### Searching crystals that contain iron for a target volume per atom

Task: among 11 crystals that contain iron, find one with a volume per atom of 11.22 Å³, within 0.20 Å³. I compute one candidate at a time, using CHGNet 0.3.0 in the chgnet package. Known mean atomic mass for all candidates:

```
candidate           mean atomic mass (u)
FeSbO4 (I-4m2)                        40
NbFeO4 (P2/c)                         35
LaAl2FeO6 (I-42m)                     34
LuFeO3 (P6_3cm)                       56
FePt3 (P4/mmm)                       160
La2TiFeO6 (P4/mmm)                    48
BaFeCoAs2 (I-4m2)                     80
Fe3Sn (P6_3/mmc)                      72
Fe7Ge4 (P-6m2)                        62
NaHf2FeO6 (Amm2)                      53
MnFe4 (I4/mmm)                        56
```

Previous results for crystals that contain iron link mean atomic mass and volume per atom. Those with a higher mean atomic mass mostly have a larger volume per atom, and I choose on that basis.

FePt3 comes first. It gives 14.75 Å³.

The result is above the target, so the next pick has a lower mean atomic mass. That is BaFeCoAs2, with 80 u, and it gives 20.03 Å³.

The rule of thumb fails for BaFeCoAs2: its result moved away from the target. The mean atomic mass alone is not enough. I continue. Since the value is too high, we choose LaAl2FeO6, with a lower mean atomic mass of 34 u, and obtain 10.34 Å³.

A linear estimate gives a mean atomic mass of about 38 u. Among the remaining candidates, FeSbO4 is closest with 40 u. It gives 13.02 Å³.

That is above the target. Next is NbFeO4, with a lower mean atomic mass of 35 u. Result: 11.34 Å³.

This crystal meets the target. Done after five runs.